Which of 9 crystals of space group C2/m reaches a density of 4.494 g/cm³ within 0.200 g/cm³? We answer this by calculating each candidate in turn with PBEsol in the unnamed code.

We start from the mean atomic mass, which the table gives for each candidate.

| candidate | mean atomic mass (u) |
|---|---|
| AgNbO3 | 49.8 |
| ScIn2Cu3O6 | 46.8 |
| Rb4FeAgF8 | 47.0 |
| TaAsP | 95.6 |
| Cu2AuSn3 | 113.4 |
| Mg6TeSe5 | 55.7 |
| WSiGe | 94.9 |
| YCN | 38.3 |
| Li4NbAu3O8 | 52.5 |

The search draws on earlier results for crystals of space group C2/m, in which the density is mostly higher where the mean atomic mass is higher.

For TaAsP, the first candidate, we obtain a density of 9.618 g/cm³.

The result exceeds the target. We therefore pick YCN, whose mean atomic mass is lower at 38.3 u, and obtain 4.631 g/cm³.

With this result the search finds its crystal and stops after two runs.